Which share of Ni replaced by Pd gives NiSi2 (fluorite) a density of 5.67 g/cm³? A deviation of up to 0.04 g/cm³ is accepted. The density is calculated with HSE06 in the unnamed code. The choice of setting is limited to 0, 25, 50, 75 and 100 %.

We start at 25 % and get 5.11 g/cm³. The result lies below the target. Which way to move is not yet clear, so a second run follows at 0 %. It gives 4.89 g/cm³. By a linear estimate, the target lies at about 89 %. The closest available setting is 100 %, and it gives 5.66 g/cm³. The target is 5.67 g/cm³, and this result lies within the tolerance. We stop here.